Target: a basal-plane phonon-limited resistivity at 300 K of 6.0 μΩ cm for Zn (hcp), within 0.1 μΩ cm. Setting varied: biaxial strain in the (0001) plane. Method: PBEsol in the unnamed code. For this question, the choice is limited to -1, 0, +1 and +2 %, since those are the only settings at which runs are possible.

At 0 %, the result is 6.8 μΩ cm. Since the value is too high and one run says nothing about direction, we add a run at +1 %, which yields 6.3 μΩ cm.

Fitting a straight line to the last two runs gives about +1.6 %. The nearest available setting, +2 %, yields 6.0 μΩ cm. That meets the target within the tolerance, which ends the search after three runs.